**A crystal with a chosen minimum direct gap from among crystals of space group R3m**

We seek, among 10 crystals of space group R3m, a crystal with a minimum direct gap of 1.9 eV to within 0.1 eV. Each candidate is calculated in turn with r2SCAN, using the unnamed code.

The formation energy of each candidate is already known from earlier calculations and is listed in the following table.

```
candidate   formation energy (eV/atom)
Al2Ga3SbP4                      -0.499
ZnInAsSe                        -0.572
Al2GaInBN5                      -0.729
MgGeN2                          -0.496
Y2Al2InN5                       -1.104
Zn3AlInO6                       -2.051
Ga3B2As5                        -0.122
KNbO3                           -2.778
Ti2InNi2P                       -0.618
BaCaTi2O6                       -3.382
```

Earlier results for crystals of space group R3m show that those with a higher formation energy mostly have a smaller minimum direct gap. This guides the choice among the candidates.

For the first candidate, ZnInAsSe, the minimum direct gap is found to be 0.6 eV.

Being too low, this points towards a lower formation energy. The candidate Zn3AlInO6, with a formation energy of -2.051 eV/atom, gives 1.9 eV.

That agrees with 1.9 eV within the tolerance, so this crystal is the one we were looking for.